**Finding the biaxial strain in the (110) plane that gives HfIn3N4 (Pm-3m) a chosen mean nearest-neighbour distance**

The biaxial strain in the (110) plane is adjusted until the mean nearest-neighbour distance of HfIn3N4 (Pm-3m) lies within 0.0005 Å of 2.3781 Å. Each run uses rVV10 as implemented in VASP. The search is restricted to -0.8, 0, +0.8 and +1.6 %, since runs are possible at these settings alone.

Starting at +0.8 %, the calculation returns 2.3770 Å. The last result was too low. The correction follows from the fact that stretching a crystal usually moves its atoms apart. The next run was made at +1.6 %. This gave 2.3782 Å. This value is within the tolerance. The search ends after two runs.